### Setting the minimum direct gap of B2SbAs (P-4m2) by biaxial strain in the (001) plane

We need the biaxial strain in the (001) plane that brings the minimum direct gap of B2SbAs (P-4m2) to 0.897 eV, within 0.007 eV. Runs are made with LDA in GPAW. The calculations cover -2.25, -1.5, -0.75 and 0 %. No other settings are available.

At -2.25 %, the first calculation gives 0.987 eV. Run one was made at an extreme setting and came out too high. That leaves settings on one side only. -0.75 % is next, with a result of 0.918 eV.

The last two points, joined by a straight line, hit the target near -0.29 %. Next run: 0 %. Result: 0.885 eV. The target 0.897 eV sits between the results for -0.75 % and 0 %. These settings are neighbours, and no setting lies between them. Neither result is within the tolerance. Best result: 0.885 eV, from 0 %. Estimated crossing point on a straight line: about -0.27 %.